Screening crystals that contain nitrogen for a given elastic constant C12

Among 10 crystals that contain nitrogen, one with an elastic constant C12 of 107.6 GPa, within 5.0 GPa, is sought. Calculations use PBEsol in Quantum ESPRESSO 7.5, for one candidate at a time. Earlier calculations give the volume per atom of each candidate. The table lists these values.

```
candidate      structure  volume per atom (Å³)
Sc2AlInN4            R3m                10.790
HfNF        half-Heusler                11.197
Ga3P2N              P3m1                17.085
ScGaN2             P-4m2                12.784
YGaN2              P-4m2                14.457
Zr4C3N             Pm-3m                12.485
Sc2AlGa3N6          P31m                12.090
Sr2HgN2           I4/mmm                19.741
VMo2N3               R32                 9.384
LiRuN             P6_3mc                12.365
```

For crystals that contain nitrogen, a larger volume per atom mostly goes with a lower elastic constant C12. The search uses this trend to pick candidates. We start with LiRuN. The calculated elastic constant C12 is 211.2 GPa. Too high. The next candidate should have a larger volume per atom. Ga3P2N, at 17.085 Å³, gives 66.2 GPa. This is too low. So a crystal with a smaller volume per atom is next: YGaN2, with a volume per atom of 14.457 Å³. It gives 69.0 GPa. The result is too low. We turn to a smaller volume per atom and choose Zr4C3N (12.485 Å³). It yields 105.8 GPa. With 105.8 GPa, Zr4C3N meets the target. The search ends after four runs.